For NbWS4 (single layer), we look for the share of S replaced by Te that brings the lattice parameter b to 6.02 Å, within 0.03 Å. Each run uses PET-OMAD-S in UPET. Here the calculations cover 0, 25, 50, 75 and 100 % and no other settings.

We begin with 100 %, which gives 6.17 Å. Starting at an end of the range, we get a value that is too high. That leaves one direction to search in. 75 % comes next and gives 6.00 Å. We now hit 6.02 Å within the tolerance, which finishes the search after two runs.